## Adjusting the pressure to set the density of TiTaO4 (P-4m2)

Let us ask at what pressure the density of TiTaO4 (P-4m2) equals 8.376 g/cm³, allowing a tolerance of 0.030 g/cm³. The answer comes from calculations with PBEsol, made in VASP 6.6.1. We are restricted to the settings 0, 4, 8, 12 and 16 GPa, since these are the only ones for which calculations can be run.

Starting at 0 GPa, we find 8.053 g/cm³. The value so far is too low. Since pressure raises the density, the next setting lies on the side that corrects this, and it is 8 GPa. It gives 8.369 g/cm³. This lies within the tolerance of the target, so the search ends after two runs.